Here the search runs over 10 crystals of space group P3m1 that contain sulfur, seeking an elastic constant C13 of 37 GPa within 1 GPa. We compute one candidate at a time, with PBEsol in VASP 6.6.1.

We already have the volume per atom for each candidate from previous calculations:

| candidate | volume per atom (Å³) |
|---|---|
| Zn2Hg2TeS3 | 24.24 |
| Sc2CS | 19.45 |
| Zn2Cd4Se3S3 | 24.53 |
| ZnHgTeS | 26.63 |
| BaTiS3 | 22.93 |
| Cd3Te2S | 30.92 |
| Zn3Te2S | 24.96 |
| Zn3TeS2 | 21.99 |
| Hg3Te2S | 31.48 |
| BeCd3Se2S2 | 23.62 |

In earlier results for crystals of space group P3m1 that contain sulfur, candidates with a larger volume per atom have mostly had a lower elastic constant C13, which points the search in a useful direction.

The search begins with Zn2Cd4Se3S3, which gives 42 GPa. The value exceeds the target, so we turn to a crystal with a larger volume per atom. For ZnHgTeS, at 26.63 Å³, the result is 37 GPa. Since the result lies within the tolerance, this is the crystal sought and no further candidates need checking.